## Finding the pressure that gives TiTa2NbN4 (P2/m) a chosen mean nearest-neighbour distance

For TiTa2NbN4 (P2/m), we look for the pressure that gives a mean nearest-neighbour distance of 2.1460 Å (within 0.0007 Å). Calculations with PET-OMAD-S in UPET will tell us. Runs are possible at 0, 1.5, 3 and 6 GPa, and at no other setting.

We start at 3 GPa. The result is 2.1531 Å. We are too high at the moment. Recall that pressure usually brings the atoms closer together. This points us to 6 GPa, which gives 2.1458 Å. This is close enough to the target of 2.1460 Å. We stop here.